Tuning the in-plane stress of Zn3Te2S (C222) by biaxial strain in the (001) plane

This section determines the biaxial strain in the (001) plane at which the in-plane stress of Zn3Te2S (C222) reaches −1.385 GPa, within 0.300 GPa, using Stillinger-Weber calculations in LAMMPS. Calculations are available only at the settings -2.4, -1.2, +1.2 and +2.4 %.

The search begins at −2.4 %, where the result is −2.956 GPa. It is known that more stretching needs more tensile stress. As the result so far is too low, the search moves to +1.2 %, where the value is 1.151 GPa.

A straight line through the last two runs reaches the target at about −1.0 %. The nearest available setting is −1.2 %, which gives −1.368 GPa. This is within the tolerance, and the search ends after three runs.